We looked for the share of Si replaced by Ti at which SiO2 (P3_121) has a mean nearest-neighbour distance of 1.648 Å, to within 0.010 Å, using PBE in the unnamed code. Calculations could be set up at 0, 33.3, 66.7 and 100 % and at no other settings.

Starting at 100 %, we obtained 1.819 Å. After the first run at the end of the range gave too high a value, the only settings left were on one side of it. We ran 66.7 % next. The result was 1.715 Å. A linear estimate from the last two runs gave about 45 %. At 33.3 %, the nearest available setting, the result was 1.653 Å. With that, the target was met and the search was closed.